Our question: among 9 crystals that contain magnesium, which one has a formation energy of -2.056 eV/atom, to within 0.090 eV/atom? Each candidate is calculated separately with r2SCAN in GPAW 26.7.0. We already have the mean atomic mass for all the candidates, as listed here.

```
candidate            mean atomic mass (u)
Mg2Zn3O5 (Cm)                        32.5
Mg3HgS4 (P3m1)                       50.2
MgTiO3 (P4mm)                        24.0
MgCd3O4 (Pmmm)                       53.2
MgCdAg2 (Heusler)                    88.1
MgCd7Se2S6 (P3m1)                    72.6
Mg2Zn3CdTe2Se4 (Cm)                  77.4
Na4MgZnSi2O8 (P1)                    22.9
MgZn (CsCl type)                     44.8
```

Among crystals that contain magnesium, earlier results show that the formation energy is mostly higher when the mean atomic mass is higher. This guides our choice of candidate.

The first candidate is Na4MgZnSi2O8, and its formation energy comes out as -2.469 eV/atom. Since the value falls short, we look for a higher mean atomic mass. Mg2Zn3O5 has 32.5 u, and its result is -2.108 eV/atom. This lies within the tolerance, so the search ends with this crystal.